The task is set for CO2 (rutile). At which pressure does its maximum zone-centre phonon frequency without LO shift come to 2442.37 cm⁻¹, within 0.80 cm⁻¹? Calculations with HSE06+D3 in VASP are used to answer this. Only the settings 0, 2, 4 and 6 GPa are available for runs.

The starting point is 0 GPa. There, 2430.94 cm⁻¹ is found. Too low a value was returned by the first run. That run had been made at an extreme setting. For this reason the remaining candidates all lie on one side, and 2 GPa is taken next. The result is 2435.61 cm⁻¹. By a linear estimate, about 4.9 GPa is needed. This is rounded to 4 GPa. There, 2442.08 cm⁻¹ is obtained. This lies within the tolerance of the target. The search is finished after three runs.

The table below lists each run from the text above. The order is that in which the runs were made.

```
pressure (GPa)  max. phonon at Γ, no LO shift (cm⁻¹)
0                                            2430.94
2                                            2435.61
4                                            2442.08
```